This section records a search among 15 films with (11-20) faces for one with a surface energy of 1.20 J/m², within 0.07 J/m². Each candidate was calculated in turn with SevenNet-l3i5 in SevenNet. The table below lists the mean nearest-neighbour distance of each candidate, taken from earlier calculations.

| candidate | crystal structure | film | mean nearest-neighbour distance (Å) |
|---|---|---|---|
| AlIn2As3(11-20) | P3m1 | 6.4 Å | 2.572 |
| SnPbTeS(11-20) | R3m | 8.6 Å | 2.771 |
| MnCdTe2(11-20) | R3m | 4.6 Å | 2.733 |
| CoNiSi4(11-20) | R-3m | 7.6 Å | 2.316 |
| GaAs(11-20) | wurtzite | 12.2 Å | 2.456 |
| FePt(11-20) | R-3m | 6.7 Å | 2.516 |
| TiNbN2(11-20) | P3m1 | 6.4 Å | 1.948 |
| Al2Tl2CoAu(11-20) | R-3m | 6.3 Å | 2.528 |
| GaIn4As5(11-20) | R3m | 8.5 Å | 2.609 |
| LiAuSn(11-20) | P6_3/mmc | 9.5 Å | 2.776 |
| TaMoC2(11-20) | P-6m2 | 8.8 Å | 2.131 |
| Mn2CoIrGe2(11-20) | P-6m2 | 6.2 Å | 2.480 |
| TaInSe2(11-20) | P-6m2 | 10.2 Å | 2.680 |
| MgBeSe2(11-20) | P3m1 | 9.7 Å | 2.298 |
| AlInO3(11-20) | R3c | 10.3 Å | 1.924 |

For films with (11-20) faces, earlier results indicate that a larger mean nearest-neighbour distance mostly goes with a smaller value of surface energy, and I chose the candidates with this in mind. My first calculation was for MnCdTe2(11-20). The result is 0.20 J/m². That is too low, so I turned next to a crystal with a smaller mean nearest-neighbour distance: MgBeSe2(11-20), whose mean nearest-neighbour distance is 2.298 Å. It gives 0.26 J/m². The result lies below the target, so the next candidate was TiNbN2(11-20), with a smaller mean nearest-neighbour distance of 1.948 Å. Its result is 1.18 J/m². After three runs, TiNbN2(11-20) meets the target with 1.18 J/m².